At what pressure does SrS (rock salt) have a density of 3.84 g/cm³, within 0.03 g/cm³? PET-OMat-S runs in UPET are used to find out. At 0, 1.5, 3 and 6 GPa a run is possible, and at no other setting.

Run one: 0 GPa, giving 3.57 g/cm³. The value so far is too low. Since pressure raises the density, the next setting is 3 GPa. It gives 3.77 g/cm³. The last step went the right way but not far enough. Next comes 6 GPa, further on. It gives 3.94 g/cm³. With 3 GPa and 6 GPa adjacent and the target of 3.84 g/cm³ between their results, the search can go no further. Each misses the tolerance. The closer one is 3 GPa, giving 3.77 g/cm³. A line through both results meets the target at about 4.2 GPa.